Finding the biaxial strain in the (0001) plane that gives CsRe2BiO8 (P-3m1) a wanted in-plane stress

We want the in-plane stress of CsRe2BiO8 (P-3m1) to be 0.692 GPa, within 0.100 GPa, and vary the biaxial strain in the (0001) plane to get there. The calculations use PBEsol in VASP. Possible runs are restricted to the settings -3, -1.5, +1.5 and +3 %.

Starting at +3 %, the value comes out as 1.391 GPa.

Current value: too high. Because more stretching needs more tensile stress, the search moves toward +1.5 %. Result: 0.694 GPa. The result falls within the tolerance. No further runs are needed.